### Tuning the minimum direct gap of ZrHfO4 (P-4m2) by strain along [001] under uniaxial stress

Calculations (PBEsol, Quantum ESPRESSO 7.5) are used to find at which strain along [001] under uniaxial stress the minimum direct gap of ZrHfO4 (P-4m2) equals 4.333 eV, to within 0.005 eV. The calculations used structures previously relaxed with PBE. Runs are possible only at the following settings: -1.6, -0.8, 0, +0.8 and +1.6 %.

Starting at 0 %, a value of 4.322 eV is found.

This is too low. The direction is not known from one run, so a second run is made at +1.6 %. It gives 4.349 eV.

The linear estimate is about +0.65 %. Nearest setting: +0.8 %. Result: 4.335 eV.

The value is within the tolerance, and the search was stopped here, after three runs.

A record of all runs, in chronological order, is given below.

| strain (%) | minimum direct gap (eV) |
|---|---|
| 0 | 4.322 |
| 1.6 | 4.349 |
| 0.8 | 4.335 |